Finding the biaxial strain in the (100) plane that gives Ga2In2TeSe3 (Cm) the wanted density

The task is to find the biaxial strain in the (100) plane at which the density of Ga2In2TeSe3 (Cm) reaches 5.48 g/cm³, within 0.01 g/cm³. We answer this with LDA calculations in SIESTA. Runs can only be done at the following settings: 0, +1, +2 and +3 %.

Our starting point is 0 %, with a result of 5.64 g/cm³. We know that stretching a crystal usually lowers its density. With the current value too high, that points towards +2 %, and the run there gives 5.52 g/cm³. A linear estimate from the last two runs points to about +2.7 %. We take +3 %, the closest available setting, and get 5.46 g/cm³. The search ends without a match. The results for +2 % and +3 %, which sit next to each other, bracket the target of 5.48 g/cm³, yet both miss it by more than the tolerance. +3 % is closer, at 5.46 g/cm³, and a linear estimate puts the target at about +2.7 %.